We are looking for a crystal among 9 crystals that contain zinc with a minimum direct gap of 0.605 eV, give or take 0.100 eV. Each candidate is calculated in turn with PBE in VASP. For each candidate, the formation energy is already known from earlier calculations:

```
candidate,structure,formation energy (eV/atom)
ZnAl2O4,spinel,-2.630
Mg3ZnHg2Te6,P3m1,-0.549
ZnPb2Se2S,I-4m2,-0.429
KNaZn2F6,Fm-3m,-2.487
Zn5SnS6,P3m1,-0.676
CaZn2CdO4,Amm2,-1.647
ZnTl2SiS4,C2/m,-0.433
Mg3ZnO4,P2_1/m,-2.373
ZnCd5Se6,R3,-0.629
```

For crystals that contain zinc, earlier results suggest that the formation energy and the minimum direct gap tend to move in opposite directions: a higher formation energy mostly means a smaller minimum direct gap. That guides which candidate to try. We start with Mg3ZnO4, which gives 3.166 eV. The result is above the target, so we move to a higher formation energy and try Mg3ZnHg2Te6, at −0.549 eV/atom. It gives 0.443 eV. A linear estimate from the last two results points to a formation energy of roughly −0.658 eV/atom. The closest remaining candidate is Zn5SnS6, at −0.676 eV/atom, which gives 0.957 eV. To bring the value down, we choose a crystal with a higher formation energy, namely ZnCd5Se6 (−0.629 eV/atom). The result is 0.595 eV. This crystal meets the target of 0.605 eV within the tolerance, and the search ends.